Tuning the volume per atom of TiTa2W2 (Cm) by strain along [001] under uniaxial stress

For TiTa2W2 (Cm), the volume per atom depends on the strain along [001] under uniaxial stress. This search finds the strain along [001] under uniaxial stress that gives a volume per atom of 16.84 Å³, within 0.01 Å³. The calculations are done with EAM in LAMMPS 22 Jul 2025. Only the settings -3.6, -2.4, -1.2 and 0 % are available for runs.

Run one uses 0 %. It yields 17.03 Å³. The value so far is too high. Since stretching a crystal usually gives it more volume, the next setting is taken from the side this points to. That setting is −1.2 %. It gives 16.94 Å³.

Fitting a straight line to the last two runs gives an estimate of −2.5 %. The run is made at −2.4 %, the nearest available setting. The result is 16.84 Å³. This meets the tolerance. The workflow ends the search.